Goal: find the pressure that brings the lattice parameter a of Na2HgO2 (I4/mmm) to 3.31 Å within 0.01 Å, using PET-OMAD-S calculations in UPET. For this check, calculations are possible at 0, 2.5, 5 and 7.5 GPa only, and I cannot add intermediate settings.

A first calculation at 0 GPa yields 3.41 Å. Status: the value is too high. From physics, pressure usually shortens the lattice parameters. I therefore ran 5 GPa next, which returned 3.28 Å. The runs at 0 GPa and 5 GPa bracket the target. The next run, at 2.5 GPa, gives 3.33 Å. I have to report that none of the settings fits. 2.5 GPa and 5 GPa are neighbours and bracket 3.31 Å, but both are outside tolerance. Of the two, 2.5 GPa is closer at 3.33 Å. A linear estimate between them gives about 3.5 GPa.